### Selection of a crystal of prescribed band gap from crystals that contain oxygen

Sequential PBEsol+D3(BJ) calculations in GPAW are used to identify, among 15 crystals that contain oxygen, a crystal with a band gap of 3.446 eV within 0.200 eV. Earlier calculations give the volume per atom of each candidate:

| candidate | structure | volume per atom (Å³) |
|---|---|---|
| AlInO3 | R3c | 10.07 |
| AlAuO2 | P6_3/mmc | 11.01 |
| MgZnO2 | P4/mmm | 9.34 |
| Na3LiO2 | Pn-3m | 12.29 |
| CO2 | Fd-3m | 10.45 |
| AlHO2 | Pnnm | 6.89 |
| CaCdO2 | P4/mmm | 12.86 |
| ZnSnO2 | I4mm | 15.51 |
| Li2ZnGeO4 | C2/m | 8.74 |
| SiO2 | fluorite | 7.79 |
| KBa2BrO6 | Fm-3m | 14.56 |
| Ba2NaBrO6 | Fm-3m | 13.37 |
| BeO | rock salt | 5.91 |
| GeO2 | rutile | 9.38 |
| SiO2 | rutile | 7.86 |

Earlier results for crystals that contain oxygen show that a larger volume per atom mostly accompanies a smaller band gap. This trend guides the choice of candidates. Starting with CaCdO2, the band gap is 0.430 eV. The value falls short of the target. MgZnO2, whose volume per atom is smaller at 9.34 Å³, is calculated next. It gives 1.675 eV. The result is too low. Next is a crystal with a smaller volume per atom: AlHO2, with 6.89 Å³. It gives 6.165 eV. From a linear fit to the last two results, the target corresponds to a volume per atom near 8.37 Å³. Li2ZnGeO4, at 8.74 Å³, is calculated next: 2.659 eV. A straight line through the last two results places the target at a volume per atom of about 8.32 Å³. The closest remaining candidate is SiO2 (rutile) (7.86 Å³), which gives 5.359 eV. Over five runs, the search yields no match. A volume per atom between 7.86 Å³ and 8.74 Å³ is indicated for the sought crystal by the data obtained and by the search rule. Among the untried candidates, none lies within these bounds. Li2ZnGeO4 gives the closest result, 2.659 eV.